Goal: which of 12 crystals that contain gallium has an estimated Vickers hardness of 6.7 GPa, within 0.1 GPa? Estimated Vickers hardness calculated one candidate at a time, with PET-OMat-S in UPET 0.3.1. Known from earlier runs: the bulk modulus of each candidate. See the table.

```
candidate	structure	bulk modulus (GPa)
Al4Ga3Sb5As2	R3m	49.71
Ga5As4N	R3m	65.67
Al2Ga3SbAs4	R3m	59.08
Ga5As4P	R3m	62.71
Al2GaIn3As6	Pm	55.18
AlGaInSb3	P3m1	41.96
AlGaInSb3	Imm2	42.21
Al4GaAsP4	Cm	77.87
GaBSbAs	R3m	74.05
Ga2InAs2P	I-4m2	59.55
Ga3BSbP3	P3m1	73.75
Ga5B2N7	R3m	197.52
```

For crystals that contain gallium, a higher bulk modulus mostly goes with a higher estimated Vickers hardness. That is from earlier results. We use it to pick the next candidate.

Began with Al4Ga3Sb5As2, which gives 4.4 GPa. Under target, so higher bulk modulus next. Candidate GaBSbAs, bulk modulus 74.05 GPa. Result: 7.3 GPa. From the last two results, a straight line points to a bulk modulus of about 69.01 GPa. Ran Ga5As4N (65.67 GPa): 4.8 GPa. This is below the target, so a crystal with a higher bulk modulus is next: Ga3BSbP3, with 73.75 GPa. It gives 5.3 GPa. Search stopped. The results so far and the search rule say the wanted crystal should have a bulk modulus between 73.75 GPa and 74.05 GPa. No untried candidate falls in that range. Closest result: GaBSbAs, with 7.3 GPa.